This search goes through 9 crystals of four elements looking for an effective electron mass of 0.793 mₑ, within 0.020 mₑ. We run MS2 in VASP 6.6.1 on one candidate at a time. For the geometry, we relied on structures relaxed earlier with PBEsol. From previous calculations we know the band gap for every candidate. Here they are:

```
candidate     structure  band gap (eV)
Cs4Pb4BrCl11         Pm           3.43
CaCdC2O6            R-3           4.04
La2HfFeS6         Fm-3m           0.72
LaGa2BiO6         P-3m1           2.31
HfTiSi2C4          P3m1           1.14
K2YTe2F            Cmmm           1.24
AgBi2S3Br        P2_1/m           0.79
Y2Sc2InN5            P1           1.04
Ca2ZrTiO6          P4mm           3.39
```

We lean on earlier results for crystals of four elements, in which a larger band gap mostly goes together with a larger effective electron mass. Starting with Y2Sc2InN5, we get an effective electron mass of 0.361 mₑ. To bring the value up to the target, we chose a crystal with a larger band gap, namely Cs4Pb4BrCl11 at 3.43 eV. The result is 0.856 mₑ. Drawing a straight line through the two latest results, the target should sit at a band gap of roughly 3.13 eV. Among those left, Ca2ZrTiO6 is nearest at 3.39 eV. Its result is 0.789 mₑ. This crystal meets the target of 0.793 mₑ, which completes the search.